Looking through films with (11-20) faces for the required electron affinity

Among 10 films with (11-20) faces, I am looking for one with an electron affinity of 4.43 eV, within 0.10 eV. I calculate the electron affinity one candidate at a time with r2SCAN in VASP. I did not relax the structures in this step. They come from an earlier relaxation with PBE.

Here are the known values of the band gap for the candidates, taken from earlier calculations.

| candidate | crystal structure | film | band gap (eV) |
|---|---|---|---|
| MgSiN2(11-20) | P3m1 | 4.7 Å | 1.869 |
| Al2PN(11-20) | R3m | 6.9 Å | 1.772 |
| Cd5Te4S(11-20) | R3m | 9.2 Å | 1.750 |
| Al2AsP(11-20) | P3m1 | 9.9 Å | 2.018 |
| K2HCl(11-20) | R-3m | 4.3 Å | 3.780 |
| RbLaO2(11-20) | R-3m | 7.5 Å | 2.579 |
| In2TeC(11-20) | R3m | 8.0 Å | 0.795 |
| CsLaNF(11-20) | R3m | 7.7 Å | 1.020 |
| ScTlS2(11-20) | P6_3/mmc | 5.7 Å | 1.737 |
| AlGa2B2P5(11-20) | R3m | 7.2 Å | 1.182 |

Earlier results for films with (11-20) faces indicate that the electron affinity tends to be smaller when the band gap is larger, so I chose candidates with this in mind. The first candidate is MgSiN2(11-20), with an electron affinity of 3.46 eV. The value is below the target. I therefore chose AlGa2B2P5(11-20), with its smaller band gap of 1.182 eV, and got 4.36 eV. I therefore ended the search here, since this is the crystal I set out to find.